The target is a density of 3.317 g/cm³ ± 0.200 g/cm³ for InN (wurtzite). The required share of In replaced by Al is found from MACE-MPA-0+D3(BJ) runs in MACE. Calculations are available only at 0, 25, 50, 87.5 and 100 %.

We begin at 87.5 % and obtain 3.917 g/cm³. A second point is needed, as the value is too high and its trend unknown. At 100 %, it is 3.266 g/cm³. This satisfies the tolerance, and the search is complete after two runs. Interpolation between the runs places exactly 3.317 g/cm³ at about 99.0 %.